## Steering the surface energy of CdGeN2 (P3m1) with the thickness of a film with (11-20) faces

At what thickness of a film with (11-20) faces does the surface energy of CdGeN2 (P3m1) reach 0.682 J/m², within 0.010 J/m²? Calculations with PBEsol in VASP 6.6.1 answer the question. The calculations could be run only at 4.9, 6.6, 8.2 and 9.9 Å.

A first run at 4.9 Å returns 0.920 J/m². The first result, from an end of the range, was too high. All remaining settings lie on one side of it. The next choice is 6.6 Å. That run returns 0.708 J/m². The change went the right way without arriving. So the next run moves on to 9.9 Å. It returns 0.616 J/m². Between 6.6 Å and 9.9 Å, the value crosses the target. The next step is 8.2 Å, within that interval. It returns 0.684 J/m². That counts as a match for 0.682 J/m². The search stops after four runs.